Sought is a crystal among 10 crystals of space group P-3m1 whose minimum direct gap is 1.8 eV (within 0.1 eV). Candidates are calculated one after the other with r2SCAN+rVV10, using VASP 6.6.1. The calculations were done on structures that had previously been relaxed with rVV10. Known values of mean atomic mass for all candidates are given in the following table.

```
candidate  mean atomic mass (u)
Sc2Ge2Te5                  97.0
Ge2As2Te5                 103.7
WMoSe4                     99.3
MoTeSe                    100.8
ZrSn3S8                    58.7
AlGaBN3                    24.9
WMoS4                      68.0
WTeSe                     130.1
Ge2Sb2Te5                 114.1
Y2Ge2Te5                  106.8
```

The candidates were chosen with the help of a trend seen in earlier results for crystals of space group P-3m1: where the mean atomic mass is higher, the minimum direct gap is mostly smaller.

Sc2Ge2Te5 is calculated first, and its minimum direct gap comes out as 0.8 eV.

Since the value is too low, a lower mean atomic mass is looked for. AlGaBN3 (24.9 u) is chosen and gives 1.7 eV.

Since the result lies within the tolerance of the target, the search among the crystals is ended here, after two runs.